Calculations with bond-order in LAMMPS are used to track down the biaxial strain in the (001) plane at which the mean nearest-neighbour distance of ZnTe (zinc blende) comes to 2.616 Å, allowing a margin of 0.001 Å. Runs are available at 0, +0.75, +1.5 and +2.25 % and at no other settings.

Starting at +1.5 %, the calculation returns 2.621 Å. So far the result is too high. Physics offers a guide here: stretching a crystal usually moves its atoms apart. Following that hint, the next run uses 0 % and yields 2.610 Å.

On a linear estimate, the target lies at about +0.82 %. The nearest setting that can be used is +0.75 %, and it gives 2.616 Å. That falls inside the tolerance, which brings the search to a close.

The following table brings all of the runs together, keeping the order in which they were done.

```
strain (%)  mean nearest-neighbour distance (Å)
1.5                                       2.621
0                                         2.610
0.75                                      2.616
```